**A crystal with a given longitudinal speed of sound among crystals that contain mercury**

The task is to find, among 15 crystals that contain mercury, a crystal whose longitudinal speed of sound is 2.852 km/s within 0.060 km/s. Each candidate is calculated in turn with PBE, using GPAW.

Before the search, the mean nearest-neighbour distance of each candidate is known from previous calculations, as listed below.

\begin{tabular}{lrr}
\hline
candidate & structure & mean nearest-neighbour distance (Å) \\
\hline
Cd2Hg2SeS3 & Pmm2 & 2.5911 \\
ZnBeHgTe3 & P3m1 & 2.5963 \\
HgCdSe2 & P-4m2 & 2.6891 \\
Cd2HgTe2S & P3m1 & 2.7147 \\
CdHgSeS & Pmm2 & 2.6102 \\
HgAl2Se4 & spinel & 2.6079 \\
HgTe & wurtzite & 2.8780 \\
HgCdTe2 & P3m1 & 2.8655 \\
Hg4TeS3 & P-43m & 2.6508 \\
Hg2Sn & antifluorite & 3.0674 \\
MgHgTeSe & R3m & 2.6790 \\
CsHg2 & cubic Laves & 3.6454 \\
HgCdTe2 & P-4m2 & 2.8627 \\
LaHg & CsCl type & 3.3983 \\
CdHgSeS & P3m1 & 2.6043 \\
\hline
\end{tabular}

For crystals that contain mercury, earlier results link mean nearest-neighbour distance and longitudinal speed of sound: where the mean nearest-neighbour distance is larger, the longitudinal speed of sound is mostly lower. This trend guides the choice.

First comes LaHg, whose longitudinal speed of sound is 2.746 km/s. The result is too low. With a smaller mean nearest-neighbour distance of 3.0674 Å, Hg2Sn is next and gives 1.913 km/s. Against the rule of thumb, Hg2Sn moved the value away from the target. The mean nearest-neighbour distance alone does not decide the outcome. Next comes CdHgSeS (P3m1), chosen for its smaller mean nearest-neighbour distance of 2.6043 Å because the last result was too low, and it yields 3.286 km/s. The linear estimate from the last two results places the target near a mean nearest-neighbour distance of 2.7507 Å. The closest candidate left is Cd2HgTe2S (2.7147 Å), which yields 3.093 km/s. Joining the last two results by a straight line gives a mean nearest-neighbour distance of about 2.8526 Å. Among those left, HgCdTe2 (P-4m2), at 2.8627 Å, is nearest. Its result is 2.851 km/s. With 2.851 km/s, HgCdTe2 (P-4m2) meets the target after five runs.